We sought the biaxial strain in the (001) plane at which the density of NbWSi4 (C2/m) reaches 7.68 g/cm³, within 0.02 g/cm³, using r2SCAN calculations in VASP. Runs are available at -3, -2, -1 and 0 % and at no other settings.

The first run, at -3 %, gives 8.00 g/cm³. Because stretching a crystal usually lowers its density, a result that is too high points towards -1 %. The calculation at that setting gives 7.80 g/cm³. A linear estimate based on the last two points places the target near +0.2 %. We therefore ran at 0 %, the closest setting available, and obtained 7.69 g/cm³. This lies within the tolerance, and the search ends here.